## On the biaxial strain in the (0001) plane required for a given in-plane stress of Al2SbAs (R3m)

The question considered here is which biaxial strain in the (0001) plane gives Al2SbAs (R3m) an in-plane stress of −0.96 GPa, to within 0.20 GPa. It is answered with PBE calculations carried out in the unnamed code. The set of settings at which calculations were possible is limited to -1.6, -0.8, +0.8 and +1.6 %.

The search begins at +0.8 %, where the value obtained is 0.96 GPa. At this stage the result is too high. It is known that more stretching needs more tensile stress, and the search therefore moves to −0.8 %. This setting gives −1.02 GPa. Since this agrees with the target of −0.96 GPa to within the tolerance, the search concludes after two runs. Interpolating between the calculated points, a value of exactly −0.96 GPa would correspond to roughly −0.752 %.